Which of 9 crystals of space group P2_1/m has a band gap of 2.52 eV, within 0.10 eV? To find out, the band gap was calculated for one candidate after another with optB88-vdW in CP2K 2026.2.

The mean nearest-neighbour distance of each candidate is already known from earlier calculations and is listed in the table below.

```
candidate  mean nearest-neighbour distance (Å)
Mo2Te3Se                                 2.717
Si2PbN4                                  1.790
MoO3                                     1.781
BaCSNCl                                  2.009
W2Te3Se                                  2.722
HfSi2N4                                  1.784
ZrSeS                                    2.614
BaCSIN                                   2.089
Mo2SeS3                                  2.453
```

Previous results indicate that, for crystals of space group P2_1/m, those with a larger mean nearest-neighbour distance tend to have a smaller band gap. I used this to select the candidates.

The first candidate is Mo2Te3Se, and its band gap comes out as 0.00 eV. Since the result is too low, I moved to BaCSNCl, whose mean nearest-neighbour distance is smaller at 2.009 Å, and this gives 4.02 eV. As this is too high, a crystal with a larger mean nearest-neighbour distance was needed, and Mo2SeS3, at 2.453 Å, gives 0.83 eV. The result falls short of the target, so BaCSIN was chosen for its smaller mean nearest-neighbour distance (2.089 Å). It gives 3.44 eV. The search therefore ended without a match. On the basis of the results so far and the rule guiding the search, the crystal being sought should have a mean nearest-neighbour distance between 2.089 Å and 2.453 Å, yet none of the untried candidates falls within that range. The closest result was that of BaCSIN, at 3.44 eV.